This entry determines the share of Cd replaced by Hg at which the mean nearest-neighbour distance of CdTe (zinc blende) reaches 2.7969 Å, within 0.0005 Å, using LDA calculations in CP2K. The data cover the settings 0, 25, 50, 75 and 100 % and no others.

At 75 %, the starting point, the result is 2.7992 Å.

Since one run cannot show the direction, a second is made at 50 % after this high value. It returns 2.7972 Å.

That result meets the target of 2.7969 Å within the tolerance, so no further runs are needed.